The target is a volume per atom of 12.4 Å³, within 0.3 Å³. There are 11 crystals that contain oxygen to choose from. Candidates are calculated one by one, using PET-MAD-S 1.6 in UPET. For each candidate, the mean atomic mass is known in advance. It is shown below.

```json
[
  {"candidate": "ZnGeO3", "structure": "R3c", "mean atomic mass (u)": 37},
  {"candidate": "ZrHfNb2O8", "structure": "Amm2", "mean atomic mass (u)": 49},
  {"candidate": "CdO", "structure": "zinc blende", "mean atomic mass (u)": 64},
  {"candidate": "CaMoPb2O6", "structure": "Fm-3m", "mean atomic mass (u)": 65},
  {"candidate": "LiCoO2", "structure": "R-3m", "mean atomic mass (u)": 24},
  {"candidate": "BaZrAl2O6", "structure": "P2_1/m", "mean atomic mass (u)": 38},
  {"candidate": "AlBiO3", "structure": "R3c", "mean atomic mass (u)": 57},
  {"candidate": "K2MoO4", "structure": "C2/m", "mean atomic mass (u)": 34},
  {"candidate": "HfSiO", "structure": "P4/nmm", "mean atomic mass (u)": 74},
  {"candidate": "MoSO6", "structure": "P4/n", "mean atomic mass (u)": 28},
  {"candidate": "BeO", "structure": "rock salt", "mean atomic mass (u)": 13}
]
```

The choice is guided by earlier results. In crystals that contain oxygen, the mean atomic mass and the volume per atom mostly rise together. A higher mean atomic mass points to a larger volume per atom. Start with K2MoO4. The calculation gives 18.1 Å³. This lies above the target. A lower mean atomic mass should help. BeO is taken next, with a mean atomic mass of 13 u. The result is 5.9 Å³. A linear estimate points to a mean atomic mass of roughly 24 u. Of the remaining crystals, LiCoO2 is closest, with 24 u. The calculation gives 8.0 Å³. That is too low. So the next crystal should have a higher mean atomic mass. The choice is MoSO6, with a mean atomic mass of 28 u. It gives 12.3 Å³. This is the crystal we were looking for.